**Searching crystals with the Heusler structure for a given Debye temperature**

Which of these 11 crystals with the Heusler structure has a Debye temperature of 265.7 K, within 7.0 K? The Debye temperature is calculated with LDA in VASP 6.6.1, one candidate at a time.

Each candidate's mean atomic mass is already available, as listed here.

| candidate | mean atomic mass (u) |
|---|---|
| Ti2AlMo | 54.67 |
| HfInCu2 | 105.10 |
| Ti2MnCr | 50.67 |
| LiAlAg2 | 62.42 |
| LiIn2Ir | 107.20 |
| LiIr2Si | 104.87 |
| LiCo2Si | 38.22 |
| TiNbRu2 | 85.73 |
| LiAlAu2 | 106.97 |
| NaLi2As | 27.95 |
| AlRu2Mo | 81.27 |

As a guide, earlier results show that crystals with the Heusler structure with a higher mean atomic mass mostly have a lower Debye temperature.

Starting with TiNbRu2, the calculation gives 375.2 K. Since the result is above the target, a crystal with a higher mean atomic mass comes next. LiIn2Ir, at 107.20 u, gives 265.3 K. That is close enough to 265.7 K, which makes this the crystal the search was after.